The task is to pick, from 10 crystals that contain bromine, one with a density of 3.588 g/cm³, allowing 0.200 g/cm³ either way. The density of each candidate is calculated with r2SCAN in the unnamed code, one at a time. Here are the candidates with their mean atomic mass, which is known in advance.

| candidate | mean atomic mass (u) |
|---|---|
| AuBr (rock salt) | 138.44 |
| Ag2SeBr6 (Fm-3m) | 86.02 |
| Cs3Bi2Br9 (P-3m1) | 109.70 |
| Tl2OsBr6 (Fm-3m) | 119.82 |
| Rb2SiI5Br (I4mm) | 101.49 |
| Na5BrCl4 (I4/mmm) | 33.67 |
| Cs3SnPb2Br9 (P-3m1) | 110.07 |
| Y2Bi3SbBr2O8 (I4mm) | 75.89 |
| La5Pb3Br (P6_3/mcm) | 155.12 |
| Cd2BrCl3 (P-6m2) | 68.51 |

Earlier results for crystals that contain bromine show that those with a higher mean atomic mass mostly have a higher density. We used this to guide our choice of candidates.

We begin the search with La5Pb3Br and obtain a density of 7.911 g/cm³. That is too high. The next candidate should have a lower mean atomic mass, so we choose Ag2SeBr6, with 86.02 u, and obtain 5.015 g/cm³. This is too high, so we next take a crystal with a lower mean atomic mass: Cd2BrCl3, whose mean atomic mass is 68.51 u. It gives 3.703 g/cm³. With this result the crystal meets the requirement, and the search stops.